## In search of the right biaxial strain in the (0001) plane: the Fermi velocity of WN (WC type)

At which biaxial strain in the (0001) plane does the Fermi velocity of WN (WC type) reach 7.40 ×10⁵ m/s, within 0.03 ×10⁵ m/s? Calculations with PBEsol in GPAW 26.7.0 are used to answer this question. Calculations are available only at the following settings: -1.6, -0.8, 0, +0.8 and +1.6 %.

The search begins at 0 %, where the result is 7.24 ×10⁵ m/s. Because the value is below the target and its trend is not yet known, the next run is placed at +0.8 %. It gives 7.20 ×10⁵ m/s. That moved away from the target. The search therefore turns to the opposite side, at −1.6 %, which yields 7.49 ×10⁵ m/s. The two latest results, joined by a straight line, suggest about −0.86 %. At −0.8 %, the closest available value, the calculation gives 7.35 ×10⁵ m/s. None of the available settings reproduces 7.40 ×10⁵ m/s within the tolerance. The two adjacent settings −1.6 % and −0.8 % give results on either side of it. The closest is −0.8 %, at 7.35 ×10⁵ m/s, while a straight line drawn between the two results crosses the target at approximately −1.09 %.